The question here: at what biaxial strain in the (0001) plane does the in-plane stress of AlInAsP (P3m1) reach -1.4 GPa, within 0.2 GPa? We answer it with PBEsol calculations in VASP. Keep in mind that the runs are limited to -1, -0.5, +0.5 and +1 %.

The first run, at +0.5 %, gives 0.7 GPa.

So far the result is too high. We know that more stretching needs more tensile stress. That points us to -0.5 %, and this run gives -0.8 GPa.

Going by a straight line through the two latest runs, the target sits at about -0.90 %. We run at -1 % and obtain -1.5 GPa.

That is within the tolerance, so the search ends here after three runs.